# Finding a match for a specified maximum zone-centre phonon frequency without LO shift among crystals of space group I-42m

The goal was to identify which of 11 crystals of space group I-42m has a maximum zone-centre phonon frequency without LO shift of 288.9 cm⁻¹ to within 20.0 cm⁻¹. For this purpose, the maximum zone-centre phonon frequency without LO shift was calculated with PET-OMat-S in UPET 0.3.1, one candidate after another.

The table below gives the known mean atomic mass for every candidate.

| candidate | mean atomic mass (u) |
|---|---|
| Zr2HfNbO8 | 48 |
| Zr2HfVO8 | 45 |
| Rb3NbSe4 | 83 |
| Mg2AlCuSe4 | 57 |
| CoCu2PbSe4 | 89 |
| Ga2InCuTe4 | 104 |
| AlAgHg2S4 | 83 |
| AlFe6PN2 | 42 |
| Mg3BeO4 | 18 |
| ScAgSn2O6 | 49 |
| ZnAu2SnS4 | 88 |

Earlier results for crystals of space group I-42m link a higher mean atomic mass to a lower maximum zone-centre phonon frequency without LO shift in most cases, and this tendency served as a guide in choosing among them.

The initial calculation, for Zr2HfNbO8, gives 662.1 cm⁻¹.

As the value lies above the target, the search continued with CoCu2PbSe4, which has a higher mean atomic mass of 89 u and gives 245.7 cm⁻¹.

As the value lies below the target, the search continued with Rb3NbSe4, which has a lower mean atomic mass of 83 u and gives 303.5 cm⁻¹.

Its value matches the target of 288.9 cm⁻¹ within the tolerance, so this is the crystal that was sought.